## Screening films with (001) faces by ionisation energy

Which of 9 films with (001) faces has an ionisation energy of 5.05 eV, within 0.10 eV? We calculate the ionisation energy for one candidate at a time, with LDA in SIESTA. We already know the band gap of every candidate from earlier calculations. Here they are.

| candidate | crystal structure | film | band gap (eV) |
|---|---|---|---|
| Hf3Ta2O10(001) | – | 8 Å, Ta at the surface | 0.3 |
| Zn3Cd2F10(001) | – | 8 Å, Cd at the surface | 3.0 |
| Si(001) | diamond | 12.3 Å, H-capped | 1.0 |
| HfSO(001) | P2_13 | 8.4 Å | 2.0 |
| SrWO4(001) | I4_1/a | 8.9 Å | 4.2 |
| NbInO4(001) | P2/c | 10.3 Å | 2.5 |
| Na2AgCl3(001) | – | 8 Å, Na at the surface | 2.2 |
| Mg2Zn3F10(001) | – | 8 Å, Mg at the surface | 4.4 |
| Zn3Hg2F10(001) | – | 8 Å, Hg at the surface | 2.5 |

For films with (001) faces, earlier results link the two properties: when the band gap is larger, the ionisation energy is mostly higher. We choose candidates with this in mind.

Candidate one is Zn3Hg2F10(001). The calculation gives 6.50 eV. Above the target. Next comes Si(001), with a smaller band gap of 1.0 eV. It gives 5.08 eV. This crystal fits the target of 5.05 eV. We end the search here.